Which of 12 crystals that contain oxygen reaches a minimum direct gap of 8.6 eV within 0.2 eV? We answer this by calculating each candidate in turn with PBE0 in VASP. We take the crystal structures as relaxed with PBE and do not relax them again. We start from the mean atomic mass, which the table gives for each candidate.

| candidate | mean atomic mass (u) |
|---|---|
| MgSnO3 (R-3) | 38.2 |
| Sc2SiGeO7 (Cm) | 27.5 |
| TaNbCu2O6 (R3) | 49.7 |
| Sr2ZrTiO6 (I4/m) | 41.0 |
| SnO2 (rutile) | 50.2 |
| Li2TaNbO6 (R3) | 38.4 |
| Zr2HfSiO8 (Cmm2) | 43.1 |
| YMg2VO6 (Cc) | 28.4 |
| YAlO3 (R-3c) | 32.8 |
| ZrTiGe2O6 (Pmm2) | 38.0 |
| NaLiNbSbO6 (R3) | 34.1 |
| SiO2 (P3_221) | 20.0 |

The search draws on earlier results for crystals that contain oxygen, in which the minimum direct gap is mostly smaller where the mean atomic mass is higher.

Sc2SiGeO7 comes first and gives 7.3 eV. Since the value lies below the target, we choose a lower mean atomic mass and calculate SiO2 (20.0 u), which gives 8.6 eV. With this result the search finds its crystal and stops after two runs.